My goal was a lattice parameter a of 3.77 Å for Sb2S3 (single layer), within 0.01 Å, by adjusting the share of S replaced by Se. I did the calculations in GPAW 26.7.0 at the PBEsol level. The settings available to me are 0, 16.7, 50, 83.3 and 100 %, and nothing in between.

The first calculation was at 50 %. It came out at 3.85 Å. Since the value was too high and one run says nothing about the direction, I checked 83.3 % too and found 3.91 Å. From a linear estimate based on the last two results, the target should lie near 6 %. I ran the closest available setting, 0 %, and got 3.77 Å. Close enough to the target, so I stopped here.